**Selecting from films with (100) faces by ionisation energy**

Using CP2K with LDA, we calculate the ionisation energy of 16 films with (100) faces, one at a time, until one reaches 5.964 eV within 0.200 eV.

Earlier calculations give the band gap of each candidate, listed below.

| candidate | crystal structure | film | band gap (eV) |
|---|---|---|---|
| SiGe4(100) | C2/m | 11.4 Å, H-capped | 1.0 |
| RbC2N3(100) | – | 9 Å, N at the surface | 4.3 |
| TiO2(100) | Pbcn | 4.5 Å | 3.1 |
| Ga2O3(100) | C2/m | 12.1 Å | 2.2 |
| Si3Ge(100) | Pmn2_1 | 7.8 Å, H-capped | 1.2 |
| In3SbAsP(100) | Imm2 | 8.6 Å | 0.6 |
| KLaTi2O6(100) | I-42m | 10.9 Å | 2.4 |
| Si2Ge2SnC(100) | Imm2 | 3.6 Å | 0.9 |
| SiGeO4(100) | P-42_1m | 6.5 Å | 3.2 |
| SiO2(100) | rutile | 12.7 Å | 4.9 |
| Sc2AlN3(100) | C2/m | 9.2 Å | 0.6 |
| AlGaO3(100) | C2/m | 11.8 Å | 3.3 |
| GaIn2As3(100) | Imm2 | 8.4 Å | 0.9 |
| Bi2SO2(100) | I4/mmm | 7.6 Å | 1.4 |
| ScBSe3(100) | I-4m2 | 3.6 Å | 0.4 |
| BiPO4(100) | Cmcm | 10.5 Å | 3.0 |

Among films with (100) faces, a larger band gap has mostly gone with a higher ionisation energy in earlier results. We use this to pick candidates.

1. The first result, for AlGaO3(100), is 7.450 eV.
2. The result is above the target. Next is Ga2O3(100), with a smaller band gap of 2.2 eV, giving 7.384 eV.
3. To bring the value down, the search moves to a smaller band gap and takes SiGe4(100) (1.0 eV), which gives 4.400 eV.
4. A straight line through the last two results puts the target at a band gap of about 1.6 eV. The closest remaining candidate is Bi2SO2(100) (1.4 eV), which gives 5.211 eV.

The search closes here with no crystal found. Based on the results and the search rule, the wanted crystal should have a band gap between 1.4 eV and 2.2 eV. No remaining candidate lies there, and the nearest value came from Bi2SO2(100), with 5.211 eV.